At which biaxial strain in the (0001) plane does the mean nearest-neighbour distance of Cd2TeSe (P3m1) reach 2.652 Å, within 0.001 Å? Calculations with bond-order in LAMMPS 22 Jul 2025 answer this. Only the values -1.6, -0.8, 0, +0.8 and +1.6 % can be sampled in the calculations.

The first run, at 0 %, gives 2.663 Å. The value so far is too high. We know that stretching a crystal usually moves its atoms apart. The next run therefore used -0.8 %. It gave 2.658 Å. A linear estimate from the last two runs puts the target near -1.76 %. The closest setting is -1.6 %. It gives 2.652 Å. The value is within the tolerance. No further runs are needed. The search took three runs.